## A chosen band gap for WMoSe2S2 (P3m1), reached by varying the biaxial strain in the (0001) plane

We look for the biaxial strain in the (0001) plane that brings the band gap of WMoSe2S2 (P3m1) to 0.27 eV (tolerance 0.01 eV), calculating with PBE+D3(BJ) in the unnamed code. The available settings are -2, -1, 0 and +1 %, and no others.

The search begins at 0 %, with a result of 0.34 eV.
The value is above the target. To see which way the setting acts, we try −2 % and get 0.40 eV.
The direction was wrong. A run on the other side, at +1 %, gives 0.27 eV.
Close enough to the target of 0.27 eV. The search ends after three runs.